Search over biaxial strain in the (100) plane for FeCo (Amm2). Target maximum atomic spin moment: 2.554 μB within 0.005 μB. Each run is a PBEsol calculation in GPAW. Calculations can be done for -2.4, -1.2, 0, +1.2 and +2.4 % and for no other settings.

At 0 %, the first calculation gives 2.624 μB.

Above target. With one point the trend is unknown, so +1.2 % is tried next. Result: 2.645 μB.

The change was in the wrong direction. A run at −1.2 %, on the other side, gives 2.595 μB.

Drawing a straight line through the two latest runs points to about −3.2 %. So the next run is at −2.4 %, which gives 2.556 μB.

The target was 2.554 μB. This result is within the tolerance. No further runs are needed.